A crystal with a volume per atom of 20.7 Å³, within 0.4 Å³, is sought among 11 crystals of space group Pmma. One candidate at a time is calculated with PBEsol in VASP. For all candidates, the mean atomic mass is known in advance, as listed below.

\begin{tabular}{lr}
\hline
candidate & mean atomic mass (u) \\
\hline
HgTe2I & 145.67 \\
TiIn & 81.34 \\
Fe2CoNi4Pd & 63.98 \\
VMoN2 & 43.73 \\
TiMoN2 & 42.96 \\
OsRe & 188.22 \\
NbMoN2 & 54.22 \\
MgCd & 68.36 \\
Fe2CoPd & 69.26 \\
ZnCdSnO4 & 51.50 \\
TiAl & 37.42 \\
\hline
\end{tabular}

The choice of candidates is guided by earlier results for crystals of space group Pmma. In these, the volume per atom is mostly larger when the mean atomic mass is higher.

Candidate 1 is Fe2CoNi4Pd. Its volume per atom is 11.2 Å³.

Too low a result calls for a higher mean atomic mass. The candidate HgTe2I, at 145.67 u, gives 32.5 Å³.

Since the value is too high, MgCd is taken next for its lower mean atomic mass of 68.36 u. The result is 20.5 Å³.

The crystal therefore meets the target. No further candidates were examined.